Task for Si (Cmcm): tune the strain along [010] under uniaxial stress until the minimum direct gap hits 0.51 eV, within 0.01 eV. All runs use PBEsol in GPAW 26.7.0. Before these calculations, another method, PBE, relaxes the crystal structures. We can run the calculations only at -3.6, -2.4, -1.2 and 0 %.

We begin with −2.4 %, which yields 0.40 eV. Too low so far, and the direction is unclear from a single run. We add a run at −3.6 %: 0.32 eV. The linear estimate from the last two runs points to −0.8 %. We run at −1.2 %, the closest setting we have, and get 0.47 eV. A straight line through the last two runs reaches the target at about −0.6 %. The nearest available setting is 0 %, and it gives 0.51 eV. This meets the target of 0.51 eV, so no further runs are needed.

Here are the runs from this entry, in the order they ran.

| strain (%) | minimum direct gap (eV) |
|---|---|
| −2.4 | 0.40 |
| −3.6 | 0.32 |
| −1.2 | 0.47 |
| 0 | 0.51 |